**Screening films with (11-20) faces that contain phosphorus by ionisation energy**

For 13 films with (11-20) faces that contain phosphorus, an ionisation energy of 5.78 eV is sought, within 0.05 eV. One candidate at a time is calculated, using PBEsol in VASP. Earlier calculations give the following values of mean nearest-neighbour distance for the candidates.

```
candidate,crystal structure,film,mean nearest-neighbour distance (Å)
SrCd2SbP(11-20),–,"9 Å, P at the surface",2.750
Ga5As4P(11-20),R3m,4.0 Å,2.367
Ga3SbAsP(11-20),P3m1,6.1 Å,2.431
GaIn4As2P3(11-20),R3m,6.2 Å,2.508
GaP(11-20),wurtzite,3.8 Å,2.281
Al4GaSb4P(11-20),R3m,8.5 Å,2.562
GaInAsP(11-20),P3m1,8.1 Å,2.421
In3AsP2(11-20),P3m1,8.4 Å,2.540
Mg3P2(11-20),P-3m1,12.4 Å,2.554
Al2AsP(11-20),P3m1,11.9 Å,2.369
In2SbP(11-20),R3m,4.4 Å,2.570
AlGaPN(11-20),P3m1,6.9 Å,1.980
In3SbPN(11-20),P3m1,6.1 Å,2.382
```

Earlier results are available for films with (11-20) faces that contain phosphorus. They show that those with a larger mean nearest-neighbour distance mostly have a lower ionisation energy, and the candidates are chosen accordingly.

The first choice is In2SbP(11-20), with a result of 5.09 eV. This is too low. So a crystal with a smaller mean nearest-neighbour distance is taken next: Ga5As4P(11-20), with 2.367 Å. It gives 5.29 eV. Too low a value is found. Next comes GaP(11-20), whose mean nearest-neighbour distance is smaller, at 2.281 Å. The result is 5.80 eV. The crystal sought has therefore been found.